Search for a specific density among crystals that contain indium

To find a density of 9.732 g/cm³, within 0.200 g/cm³, among 16 crystals that contain indium, I ran r2SCAN calculations in VASP for one candidate after another. The mean atomic mass of each candidate is already known and is listed below.

```
candidate	mean atomic mass (u)
GaInHgTe4 (I-4)	127.9
MgIn2 (I4/mmm)	84.6
KInO2 (R-3m)	46.5
In2Ag2Te3Se (C2)	113.4
In6Pt (P4/mmm)	126.3
GaInS3 (P6_3/mmc)	56.1
In3Os (P4_2/mnm)	133.7
ZrIn2S2N2 (P-6m2)	59.0
Al8In2SbAs4P5 (Cm)	51.1
In4Sb3P (P-4m2)	106.9
AlGa2In3N6 (P31m)	49.6
In5As4N (I-4m2)	88.8
GaIn3Sb2As2 (Cm)	100.9
Sc3In2N5 (C2/m)	43.5
Sm3InN (Pm-3m)	116.0
In2NiAg (P3m1)	99.1
```

Among crystals that contain indium, a higher mean atomic mass has generally gone together with a higher density in earlier results. The selection here is guided accordingly.

Starting with KInO2, the result is 4.555 g/cm³. The value is too low. Moving to a higher mean atomic mass, the next candidate was In3Os, with 133.7 u, and it gave 9.734 g/cm³. This is the crystal in question, and the search ends after two runs.